### Finding the biaxial strain in the (10-10) plane that gives SrTiO3 (R-3) a set electronic permittivity

Find, with PBEsol in the unnamed plane-wave code, the biaxial strain in the (10-10) plane that gives SrTiO3 (R-3) an electronic permittivity of 4.65 within 0.01. The calculations can be run at -1.5, 0, +1.5 and +3 % and at no other setting.

The first run, at 0 %, gives 4.68. This is too high. To find the direction, a second run at -1.5 % gives 4.72.

Drawing a straight line through the last two results gives roughly +1.1 %. The closest setting, +1.5 %, yields 4.65. This is within the tolerance of the target, so the search ends.